### Searching crystals of space group C2 for a target effective electron mass

Which of 11 crystals of space group C2 reaches an effective electron mass of 0.204 mₑ, within 0.030 mₑ? We answer this with PBE in CP2K, calculating one candidate at a time. Earlier calculations give the band gap of each candidate, listed below.

\begin{tabular}{lr}
\hline
candidate & band gap (eV) \\
\hline
Zr2TeS3 & 1.18 \\
Li2HfMoO6 & 2.65 \\
Ge2CO6 & 3.36 \\
Al2Ag2TeSe3 & 0.99 \\
Hf2SiGeO8 & 4.60 \\
Cu6TeSCl2 & 0.60 \\
Hf3Ge3N8 & 1.77 \\
Sc4AlInN6 & 1.08 \\
LaTa2AlO8 & 3.44 \\
Sn2CO6 & 1.72 \\
CdGe2SnO7 & 1.53 \\
\hline
\end{tabular}

The search draws on a trend from earlier results: crystals of space group C2 with a larger band gap mostly have a larger effective electron mass.

For LaTa2AlO8, the first candidate, the calculation yields 0.904 mₑ.

Since the value is too high, we move to a smaller band gap and calculate Li2HfMoO6 (2.65 eV), which yields 4.070 mₑ.

The result for Li2HfMoO6 moves away from the target, against the rule of thumb, so the band gap is not all that counts. To bring the value down, the next candidate is Cu6TeSCl2, with a smaller band gap of 0.60 eV. It gives 0.202 mₑ.

This crystal meets the target, and the search ends.